The aim is to find the share of As replaced by P at which GaInAs2 (Amm2) has a lattice parameter c of 11.9536 Å, to within 0.0200 Å. Calculations use PBE in the unnamed plane-wave code. The choice of setting is limited to 0, 12.5, 62.5, 87.5 and 100 %.

The first run, at 12.5 %, gives 11.8830 Å. The result falls short of the target. With one point the direction is unknown, so we try 87.5 %, which gives 11.5424 Å. The last step went the wrong way. The next run is at 0 %, on the other side. It gives 11.9481 Å. The result meets the target of 11.9536 Å within the tolerance. The search ends after three runs.